Finding a crystal with a set formation energy among crystals of space group I-4m2

The question is which of 13 crystals of space group I-4m2 has a formation energy of −0.91 eV/atom, within 0.10 eV/atom. The formation energy is calculated with PBEsol in VASP, one candidate at a time.

The volume per atom of each candidate is known from earlier calculations. The values are listed below.

| candidate | volume per atom (Å³) |
|---|---|
| ZnPb2Te3 | 38.783 |
| Al6GaSb7 | 29.239 |
| CoNi2Si3Ge3 | 13.829 |
| Sc5Al2InN8 | 13.367 |
| ScGaGeSe4 | 22.003 |
| Si2GeSnO8 | 10.011 |
| Al2InAs2N | 18.965 |
| Mg3ZnCd4Te8 | 33.060 |
| SnBiO4 | 15.544 |
| CsAlF4 | 19.149 |
| Hg7Se2S5 | 26.490 |
| TlFeNiS2 | 17.318 |
| Zr2SiPbO8 | 12.432 |

The choice of candidates relies on earlier results for crystals of space group I-4m2. There, the formation energy mostly rises with the volume per atom. Those with a larger volume per atom mostly have a higher formation energy.

The search starts with Al6GaSb7. The calculated formation energy is −0.11 eV/atom.

The value lies above the target. So the next candidate should have a smaller volume per atom. ScGaGeSe4 is chosen, at 22.003 Å³. Its result is −0.72 eV/atom.

By a straight line through the last two points, the target needs a volume per atom of about 19.749 Å³. Of the remaining crystals, CsAlF4 is closest with 19.149 Å³. It yields −3.28 eV/atom.

After three runs, the search is closed without a result. By the guiding rule and the values obtained, the wanted crystal should have a volume per atom between 19.149 Å³ and 22.003 Å³. No remaining candidate has a volume per atom in that range. The nearest value came from ScGaGeSe4, at −0.72 eV/atom.